There are 13 crystals of space group I-4 to choose from. We want one with a band gap of 1.305 eV, give or take 0.200 eV. We calculate one candidate at a time with HSE06 in VASP. Before these calculations, the structures had been relaxed with a different method, PBEsol.

Below is the known mean atomic mass for each candidate.

| candidate | mean atomic mass (u) |
|---|---|
| Al2CdSe4 | 69 |
| ZrSnSe4 | 88 |
| MgIn2Te4 | 109 |
| GeSnS4 | 53 |
| ZrHfTiGeO8 | 43 |
| NaBeAgSnSe4 | 72 |
| ZnHgSnS4 | 73 |
| CaGaInTe4 | 105 |
| MgGa2Se4 | 69 |
| CdSO4 | 35 |
| MgSO4 | 20 |
| GaAg2BTe4 | 101 |
| Ga2HgS4 | 67 |

For crystals of space group I-4, earlier results show that the mean atomic mass and the band gap mostly move in opposite ways. So a higher mean atomic mass points to a smaller band gap. I chose candidates with this in mind.

The search begins with ZnHgSnS4. Its band gap is 2.338 eV. This is too high. So we pick a crystal with a higher mean atomic mass: ZrSnSe4, with 88 u. It gives 1.637 eV. Fitting a straight line to the last two results, we expect the target at a mean atomic mass of about 95 u. The best match left is GaAg2BTe4, with 101 u. This gives 1.679 eV. With GaAg2BTe4, we got further from the target. This does not fit the rule of thumb. The mean atomic mass is only part of the story. The search continues. Since the result is too high, we look for a higher mean atomic mass. CaGaInTe4 has 105 u. Its result is 1.272 eV. CaGaInTe4 meets the target of 1.305 eV with 1.272 eV. This took four runs.